This search examines 9 single layers for an in-plane Young's modulus of 83.2 N/m, with a tolerance of 3.0 N/m. Each candidate is calculated individually with revPBE, using GPAW 26.7.0.

Earlier calculations provide the mean nearest-neighbour distance for every candidate, as given in the following table.

| candidate | mean nearest-neighbour distance (Å) |
|---|---|
| TiS2 | 2.4441 |
| NbTe2 | 2.8246 |
| MoSeS | 2.4679 |
| WO2 | 2.0586 |
| WSe2 | 2.5568 |
| TiTe2 | 2.7954 |
| WTe2 | 2.7461 |
| WSeS | 2.4738 |
| WS2 | 2.4283 |

For single layers, earlier results indicate that the in-plane Young's modulus is mostly lower where the mean nearest-neighbour distance is larger. This trend is used to choose the next candidate.

The first candidate is TiTe2, with a calculated in-plane Young's modulus of 40.1 N/m. Since the result is too low, the search moves to a smaller mean nearest-neighbour distance. The candidate WSe2, whose mean nearest-neighbour distance is 2.5568 Å, gives 111.8 N/m. Since the result is too high, the search moves to a larger mean nearest-neighbour distance. The candidate WTe2, whose mean nearest-neighbour distance is 2.7461 Å, gives 83.2 N/m. This result matches the target within the tolerance, so the crystal is the one being looked for. The search required three runs.